**Finding the thickness of a film with (001) faces that gives ZrN (rock salt) a chosen surface energy**

The question here is which thickness of a film with (001) faces sets the surface energy of ZrN (rock salt) to 1.151 J/m², within 0.010 J/m², and we answer it with SevenNet-0 calculations in SevenNet 0.13.0. Calculations are possible at 6.8, 11.4, 15.9 and 20.5 Å and at no intermediate or further settings.

At 15.9 Å, the first run yields 1.113 J/m². Since the result is too low and one run does not fix the direction, a second run follows at 20.5 Å. It gives 1.098 J/m². The last step goes the wrong way, so we turn to 11.4 Å, on the other side, and obtain 1.150 J/m². This is close enough to the target of 1.151 J/m², which ends the search after three runs.

The following table summarises all of these runs in the sequence in which they are carried out.

| thickness (Å) | surface energy (J/m²) |
|---|---|
| 15.9 | 1.113 |
| 20.5 | 1.098 |
| 11.4 | 1.150 |